We sought the thickness of a film with (10-10) faces at which the surface energy of Zr2AlC (P6_3/mmc) reached 2.17 J/m² to within 0.01 J/m², using r2SCAN calculations in the unnamed plane-wave code. Runs were possible only at 5.7, 8.5, 11.4 and 14.2 Å.

The first run, at 11.4 Å, gave 2.29 J/m². Too high, with no direction known from one run: the next run was at 8.5 Å and gave 2.22 J/m². The last step went the right way but not far enough, so the next run was at 5.7 Å. It gave 2.17 J/m². This met the target of 2.17 J/m² within the tolerance after three runs in total.

The runs are listed below in the order in which they were done.

| thickness (Å) | surface energy (J/m²) |
|---|---|
| 11.4 | 2.29 |
| 8.5 | 2.22 |
| 5.7 | 2.17 |